Calculations with PBE in Quantum ESPRESSO were run on one candidate at a time to find which of 13 films with (100) faces had a minimum direct gap of 1.036 eV, within 0.100 eV. Values of mean nearest-neighbour distance for each candidate, taken from earlier calculations, were as follows.

```
candidate       crystal structure                    film  mean nearest-neighbour distance (Å)
Al2PN(100)                  P-4m2                  16.0 Å                               2.0642
LiGeBO4(100)                  I-4                   6.8 Å                               1.5852
YAlGaN3(100)                 P2_1                  15.3 Å                               1.9528
LaCuSeO(100)               P4/nmm                   6.1 Å                               2.3438
HfGeO4(100)                 I-4m2                   3.9 Å                               1.8761
SiO2(100)                       –  13 Å, O at the surface                               1.7530
HfSnO4(100)                  Cmmm                  10.3 Å                               2.0333
InAlN2(100)                Pna2_1                   5.8 Å                               1.8788
Li2CN2(100)                I4/mmm                   3.7 Å                               1.5365
LaVO4(100)               I4_1/amd                   3.8 Å                               1.8341
AlGa4P5(100)                 Imm2                   5.8 Å                               2.3594
ZrTiO4(100)                Pmn2_1                   7.9 Å                               1.8630
Pb5Te2Se3(100)               C2/m                  19.4 Å                               3.0193
```

Among films with (100) faces, a larger mean nearest-neighbour distance had mostly gone with a smaller minimum direct gap in earlier results, and the choice was guided by this.

1. The first calculation, for SiO2(100), gave 4.603 eV.
2. Being too high, the value called for a crystal with a larger mean nearest-neighbour distance. Pb5Te2Se3(100), at 3.0193 Å, was chosen and gave 0.565 eV.
3. To bring the value up toward the target, AlGa4P5(100) was taken next for its smaller mean nearest-neighbour distance of 2.3594 Å. The result was 0.805 eV.
4. The last two results, joined by a straight line, suggested a mean nearest-neighbour distance of about 1.7242 Å. The next run was therefore for LaVO4(100), at 1.8341 Å, and gave 3.539 eV.
5. A straight line through the last two results gave about 2.3150 Å for the mean nearest-neighbour distance at the target. The candidate left closest to this was LaCuSeO(100), at 2.3438 Å, and it gave 1.017 eV.

With a result within the tolerance around the target of 1.036 eV, this crystal was taken as the match after five runs.